We search 8 crystals that contain aluminium for one with an elastic constant C44 of 53.1 GPa, within 4.0 GPa. Each candidate is calculated in turn with LDA in CP2K 2026.2. The formation energy of each candidate is known from previous calculations and is given in the table.

| candidate | structure | formation energy (eV/atom) |
|---|---|---|
| AlGaInAs3 | P3m1 | -0.3202 |
| GaAlSb2 | P3m1 | -0.1632 |
| Al2CuAgTe4 | I-42m | -0.3057 |
| ZnAl2Te4 | P-42m | -0.4553 |
| YAlO3 | cubic perovskite | -3.6082 |
| Al3GaH12 | R-3m | -0.0833 |
| Al3As2P | P3m1 | -0.5380 |
| Al3BP2N2 | P-4m2 | -0.9402 |

In earlier results for crystals that contain aluminium, a higher formation energy usually came with a lower elastic constant C44. The search makes use of this.

For Al2CuAgTe4, the first candidate, the elastic constant C44 is 29.6 GPa.

This is too low, so we go to a crystal with a lower formation energy: Al3BP2N2, whose formation energy is -0.9402 eV/atom. It gives 130.8 GPa.

A straight line through the last two results puts the target at a formation energy of about -0.4530 eV/atom. Of the crystals left, ZnAl2Te4 comes nearest, at -0.4553 eV/atom, and gives 31.4 GPa.

A straight line through the last two points reaches the target at a formation energy near -0.5612 eV/atom. The best match left is Al3As2P, with a formation energy of -0.5380 eV/atom, which gives 39.5 GPa.

To sum up the search: to reach 53.1 GPa, the wanted crystal would need a formation energy somewhere between -0.9402 eV/atom and -0.5380 eV/atom. This follows from the rule we used and from the results we already have. Among the candidates not yet tried, none has a formation energy in that range, so we end the search here. The best we reached was 39.5 GPa, for Al3As2P.